Matching a set minimum direct gap within crystals of space group Pnma

Among 12 crystals of space group Pnma, one with a minimum direct gap within 0.30 eV of 1.30 eV is sought. Calculations with PBE in GPAW 26.7.0 are run for one candidate at a time. Already available for all candidates is the mean atomic mass, given in this table.

```json
[
  {"candidate": "SrF2", "mean atomic mass (u)": 41.9},
  {"candidate": "CsI3", "mean atomic mass (u)": 128.4},
  {"candidate": "MgF2", "mean atomic mass (u)": 20.8},
  {"candidate": "CsBaBr3", "mean atomic mass (u)": 102.0},
  {"candidate": "KCdCl3", "mean atomic mass (u)": 51.6},
  {"candidate": "CaF2", "mean atomic mass (u)": 26.0},
  {"candidate": "BaF2", "mean atomic mass (u)": 58.4},
  {"candidate": "Mg2SnS4", "mean atomic mass (u)": 42.2},
  {"candidate": "KSn3P3", "mean atomic mass (u)": 69.7},
  {"candidate": "SrSnSe3", "mean atomic mass (u)": 88.6},
  {"candidate": "BaI2", "mean atomic mass (u)": 130.4},
  {"candidate": "CuSbSe2", "mean atomic mass (u)": 85.8}
]
```

The choice of candidates follows a pattern seen in earlier results for crystals of space group Pnma: a higher mean atomic mass mostly comes with a smaller minimum direct gap.

A first calculation for CuSbSe2 yields a minimum direct gap of 0.63 eV. The result falls short of the target. Moving to a lower mean atomic mass, the next candidate is KSn3P3 (69.7 u), which gives 1.12 eV. That is within the tolerance: the crystal sought is KSn3P3, with 1.12 eV, found after two runs.